Calculations with PBE in VASP were used to locate the biaxial strain in the (001) plane at which the density of MgPb2SeS2 (Immm) came to 6.508 g/cm³, within 0.020 g/cm³. Only the settings -3.6, -2.4, -1.2 and 0 % were available for the calculations.

The search began at 0 %, which gave 6.450 g/cm³. It is known that stretching a crystal usually lowers its density. As the current value was too low, -1.2 % was tried next and yielded 6.551 g/cm³. The results for -1.2 % and 0 %, adjacent among the available settings, enclosed the target of 6.508 g/cm³, but both missed the tolerance. With 6.551 g/cm³, -1.2 % was the closer of the two. A linear estimate between them located the target near -0.7 %.